## Searching films that contain aluminium for a chosen band gap

The task is to pick from 12 films that contain aluminium the one whose band gap is 0.93 eV, to within 0.09 eV. Each candidate in turn is calculated with LDA, using CP2K 2026.2.

We already know the mean nearest-neighbour distances from earlier calculations. They are:

\begin{tabular}{lrrr}
\hline
candidate & crystal structure & film & mean nearest-neighbour distance (Å) \\
\hline
ZrAlC2(110) & P4/mmm & 11.4 Å & 2.16 \\
AlGaInN3(001) & P2\_1 & 9.8 Å & 1.89 \\
ScZnAlO4(11-20) & R3m & 4.9 Å & 1.83 \\
AlGaSbP(11-20) & R3m & 8.2 Å & 2.41 \\
LaAl3Cu(100) & – & 8 Å, Cu at the surface & 2.58 \\
AlAgSe2(110) & I-42d & 6.3 Å & 2.39 \\
Al2In3(001) & – & 11 Å, Al at the surface & 3.10 \\
Al3CoCu(11-20) & P3m1 & 6.1 Å & 2.38 \\
Al2GaN3(010) & – & 14 Å, Al at the surface & 1.86 \\
Al3InBAs5(11-20) & R3m & 7.9 Å & 2.32 \\
Al2PN(11-20) & P3m1 & 6.9 Å & 1.95 \\
AlP(10-10) & wurtzite & 10.0 Å & 2.30 \\
\hline
\end{tabular}

Among films that contain aluminium, those with a larger mean nearest-neighbour distance mostly have a smaller band gap, according to earlier results. The search follows this. The first candidate is AlP(10-10). Its band gap comes out as 1.76 eV. We need to come down, so we choose LaAl3Cu(100), whose mean nearest-neighbour distance is larger, at 2.58 Å. This gives 0.00 eV. A straight line through the last two results puts the target at a mean nearest-neighbour distance of about 2.43 Å. The closest remaining candidate is AlGaSbP(11-20), at 2.41 Å. It gives 0.89 eV. The target was 0.93 eV, and this crystal meets it. We stop after three runs.